What we set out to find was the biaxial strain in the (11-20) plane that brought the density of ScZnInO4 (R3m) to 5.110 g/cm³ within 0.006 g/cm³, using MACE-MPA-0 calculations in MACE. Only the settings 0, +0.75, +1.5 and +2.25 % are admissible for the calculations.

To begin with we ran at +0.75 %, and the result was 5.196 g/cm³.

At this point the value was too high. We knew that stretching a crystal usually lowers its density, so we moved to +1.5 %, which gave 5.154 g/cm³.

The linear estimate from the last two runs put the target at about +2.29 %, so we went to +2.25 %, the nearest available setting. That gave 5.112 g/cm³.

That fell inside the tolerance, and we were done after three runs.